### The elastic constant C13 of crystals of space group P-6m2: a search for a given value

Which of 11 crystals of space group P-6m2 has an elastic constant C13 of 107.86 GPa, within 4.00 GPa, is examined here with MACE-MPA-0+D3(BJ) in MACE 0.3.16, the elastic constant C13 being calculated for one candidate at a time. Values of the mean nearest-neighbour distance are available from earlier calculations for all candidates and are collected in the table below.

```
candidate,mean nearest-neighbour distance (Å)
Y2GaInO6,2.07
Lu2YGaO6,2.08
Al2GaInSe6,2.58
LuSc2AlO6,2.01
Al2PN,2.10
Mg2PBr,2.60
Y4As2O3,2.45
AlGaIn2Se6,2.56
MoTeSe,2.63
InSe,2.66
Y2GaInSe6,2.65
```

Earlier results indicate that, within crystals of space group P-6m2, the elastic constant C13 mostly falls as the mean nearest-neighbour distance rises: those with a larger mean nearest-neighbour distance have a lower elastic constant C13. The search was directed on this basis.

1. The first crystal examined is Y2GaInSe6, and its elastic constant C13 is 47.83 GPa.
2. To raise the result, a crystal with a smaller mean nearest-neighbour distance is selected: Al2PN (2.10 Å). Its calculation yields 15.63 GPa.
3. The result for Al2PN moved away from the target, contrary to the rule of thumb, so the mean nearest-neighbour distance alone does not decide the outcome. The search is nevertheless continued. To raise the result, a crystal with a smaller mean nearest-neighbour distance is selected: LuSc2AlO6 (2.01 Å). Its calculation yields 107.22 GPa.

The target of 107.86 GPa is reached within the tolerance, and the search was completed after three runs with this crystal.